# Tuning the mean nearest-neighbour distance of Li2Te (antifluorite) through the pressure

The mean nearest-neighbour distance of Li2Te (antifluorite) is to be brought to 2.7403 Å, within 0.0020 Å, by choosing the pressure. Calculations use PBEsol in Quantum ESPRESSO 7.5. Only the settings 0, 0.5, 1 and 1.5 GPa are available for calculation.

At 0 GPa, the first run yields 2.7851 Å.

The search has so far given a value that is too high. We used the fact that pressure usually brings the atoms closer together to choose the next setting. That setting is 1 GPa. The result is 2.7545 Å.

A linear estimate from the last two runs places the target near 1.46 GPa. The run at 1.5 GPa, the nearest available setting, gives 2.7404 Å.

The target is met within the tolerance. The search ends with this run.

The following table gives every run described above, in the order of execution.

| pressure (GPa) | mean nearest-neighbour distance (Å) |
|---|---|
| 0 | 2.7851 |
| 1 | 2.7545 |
| 1.5 | 2.7404 |